Which of 12 films that contain oxygen has an electron affinity of 5.918 eV within 0.200 eV? Candidates calculated in turn with PBEsol using VASP 6.6.1. Known values of band gap from previous calculations, per candidate:

| candidate | crystal structure | film | band gap (eV) |
|---|---|---|---|
| AlGaHgO4(11-20) | R3m | 4.7 Å | 1.8 |
| Bi2O3(001) | P-42_1c | 8.3 Å | 1.8 |
| AlCoO3(0001) | R-3 | 12.9 Å | 0.8 |
| Li2PdO2(010) | Immm | 5.7 Å | 1.1 |
| Al2Ge2O7(001) | C2/c | 4.6 Å | 3.3 |
| NaLaO2(001) | I4_1/amd | 8.5 Å | 2.1 |
| GaCuO2(11-20) | P6_3/mmc | 4.5 Å | 0.7 |
| Cs2O(11-20) | R-3m | 10.3 Å | 0.8 |
| SrO(001) | – | 13 Å, Sr at the surface | 2.6 |
| CoAs2O6(11-20) | P-31m | 4.8 Å | 0.3 |
| SrCaO2(11-20) | P-6m2 | 5.1 Å | 0.9 |
| HfSiO4(110) | F-43m | 8.7 Å | 0.9 |

Among films that contain oxygen, those with a larger band gap have mostly had a smaller electron affinity in earlier results, so the search uses band gap as a guide.

Run 1, Bi2O3(001): electron affinity 4.519 eV.

Below target, so smaller band gap next: Li2PdO2(010), band gap 1.1 eV, gives 3.068 eV.

Away from the target with Li2PdO2(010), contrary to what band gap suggested. Continuing the search. To bring the result up, GaCuO2(11-20) is calculated next, with a smaller band gap of 0.7 eV. It gives 4.146 eV.

This is too low, so the next candidate has a smaller band gap: CoAs2O6(11-20), with 0.3 eV. It gives 6.005 eV.

This crystal fits. No further candidates checked.